Which of 11 films that contain silicon has an electron affinity of 3.592 eV, within 0.060 eV? I calculate the electron affinity one candidate at a time with r2SCAN in GPAW. Structures had been relaxed with PBEsol prior to these runs. The table below lists the band gap of every candidate, taken from earlier calculations.

| candidate | crystal structure | film | band gap (eV) |
|---|---|---|---|
| Si5C(100) | I-4m2 | 3.6 Å, H-capped | 1.1 |
| Si5Ge(010) | Imm2 | 11.6 Å, H-capped | 1.2 |
| Si3Ge(100) | Pmn2_1 | 11.6 Å, H-capped | 1.2 |
| Si3GeBr(010) | – | 13 Å, H-capped, Br at the surface | 0.7 |
| SiGe2C(11-20) | P3m1 | 7.1 Å | 0.3 |
| Si2Ge5C(11-20) | P3m1 | 7.5 Å | 0.6 |
| Si4F(111) | – | 13 Å, H-capped, F at the surface | 1.0 |
| Si3Sn(010) | Fmm2 | 19.2 Å, H-capped | 0.6 |
| Si4Cl(111) | – | 13 Å, H-capped, Cl at the surface | 1.1 |
| SiGe3(100) | P-4m2 | 13.9 Å, H-capped | 1.1 |
| Si5Sn(11-20) | P3m1 | 4.0 Å, H-capped | 2.3 |

I rely on a trend from earlier results for films that contain silicon: those whose band gap is larger mostly have an electron affinity that is smaller.

1. Starting with Si3Sn(010), I obtain 3.803 eV.
2. That is too high, so I turn to a crystal with a larger band gap: Si3GeBr(010), at 0.7 eV. It gives 4.819 eV.
3. The run for Si3GeBr(010) goes against the tendency. Other factors besides the band gap matter. Since the result is above the target, we pick Si5Ge(010), with a larger band gap of 1.2 eV. Result: 3.555 eV.

It matches the target of 3.592 eV, and I stop after three runs.